# Search over thickness of a film with (0001) faces for a target band gap of SiO2 (P3_121)

Which thickness of a film with (0001) faces gives SiO2 (P3_121) a band gap of 3.72 eV within 0.01 eV? Calculations with optB88-vdW in SIESTA answer this. Before these calculations, the structures were relaxed with PBE. No settings other than 7.4, 9.2, 11 and 12.9 Å can be run.

The first run, at 9.2 Å, gives 3.66 eV.

The value is too low, but a single point gives no direction. At 11 Å the result is 3.70 eV.

The change was in the right direction but too small, so the next run is at 12.9 Å. It gives 3.73 eV.

That matches the target of 3.72 eV within the tolerance, and the search stops here.